At which share of Se replaced by Bi does the distance to the site's neighbours of CuBSe2 (I-42d) reach 2.367 Å, within 0.010 Å? I answer this with r2SCAN calculations in the unnamed plane-wave code. Available settings: 0, 5, 12.5 and 25 %. Calculations at other settings are not possible.

Run one, at 0 %: 2.090 Å. My first run used the setting at one end of the range, and its result came out too low. That leaves only settings on one side, so I ran 12.5 % next, which gives 2.334 Å. The last step went the right way but not far enough, so I go on to 25 %. It gives 2.367 Å. It matches the target of 2.367 Å within the tolerance. Search complete.

Table of runs, in order of execution:

```json
[
  {"share replaced (%)": 0, "mean distance to neighbours (Å)": 2.090},
  {"share replaced (%)": 12.5, "mean distance to neighbours (Å)": 2.334},
  {"share replaced (%)": 25, "mean distance to neighbours (Å)": 2.367}
]
```